Among 12 crystals that contain barium, we want one with a formation energy of −3.36 eV/atom, accepting a deviation of up to 0.10 eV/atom. The candidates are run one by one with r2SCAN in the unnamed plane-wave code. The following table lists the mean atomic mass of each candidate, known before the search.

```
candidate      structure  mean atomic mass (u)
Ba2H3Se6N          P-62m                    64
BaRh2        cubic Laves                   114
Ba7CaPb16             Pm                   180
BaMgGa3            I-4m2                    74
BaSr5GaBiO2       P4/mmm                    89
Ba2YNbO6          P4/mmm                    55
Ba4Zr5PbO15         Cmmm                    58
BaZrHfPbO6          Pmmm                    71
Ba2TaBiO6          Fm-3m                    76
BaTa3O6              R3m                    78
BaWO4             I4_1/a                    64
BaAgBi          P6_3/mmc                   151
```

A useful guide comes from earlier results for crystals that contain barium: where the mean atomic mass is higher, the formation energy is mostly higher as well.

The first candidate is Ba2TaBiO6, and its formation energy comes out as −2.75 eV/atom. That is too high, so the next candidate should have a lower mean atomic mass. We chose Ba4Zr5PbO15, whose mean atomic mass is 58 u, and it gives −3.41 eV/atom. With this value inside the tolerance, the search is complete and this crystal is the answer.